Search among crystals of space group F-43m for a crystal with a prescribed minimum direct gap

It was to be determined which of 13 crystals of space group F-43m has a minimum direct gap of 2.068 eV within 0.100 eV. Candidates were calculated one after the other using VASP at the r2SCAN level.

Values of mean nearest-neighbour distance from earlier calculations are collected below for all candidates.

```
candidate,mean nearest-neighbour distance (Å)
HgSO4,1.585
BaLiTiNbO6,2.141
SrCaHfPbO6,2.221
HfAl2Ru,2.725
CaZrHfPbO6,2.222
TiAl2Ru,2.649
ZrAl2Ru,2.742
GeCO4,1.428
BeSO4,1.477
BaNaLaTeO6,2.132
SrCaZrHfO6,2.219
BaCaZrTiO6,2.154
CsAgMoS4,2.545
```

Among crystals of space group F-43m, a larger mean nearest-neighbour distance has mostly been found together with a smaller minimum direct gap in earlier results. The choice of the next candidate is guided by this.

1. For BeSO4, calculated first, the result was 6.766 eV.
2. Since the last result was too high, a candidate with a larger mean nearest-neighbour distance was taken. For TiAl2Ru (2.649 Å), 0.620 eV was obtained.
3. A linear estimate from the last two results indicated a mean nearest-neighbour distance of about 2.373 Å. The nearest remaining candidate, CaZrHfPbO6 (2.222 Å), yielded 3.708 eV.
4. Drawing a straight line through the previous two results pointed to a mean nearest-neighbour distance of about 2.449 Å. Among those left, CsAgMoS4 (2.545 Å) was closest. Its result was 2.080 eV.

The target of 2.068 eV is thus met within the tolerance, and the search is concluded after four runs.